The biaxial strain in the (001) plane at which MgSiGeSnN4 (Cm) reaches a chosen density

Using r2SCAN as run in VASP 6.6.1, calculations are performed for MgSiGeSnN4 (Cm) at several values of the biaxial strain in the (001) plane until its density lies within 0.010 g/cm³ of 4.986 g/cm³. Only the settings -1, 0, +1 and +2 % are available for the runs.

Starting at 0 %, the calculation returns 4.921 g/cm³.

So far the value is too low. Since stretching a crystal usually lowers its density, the next setting should lie on the side that corrects this, and −1 % was chosen. It gave 4.992 g/cm³.

This is within the tolerance, and the search ends here after two runs.

A closer estimate follows from interpolating between the runs, which gives about −0.92 % for exactly 4.986 g/cm³.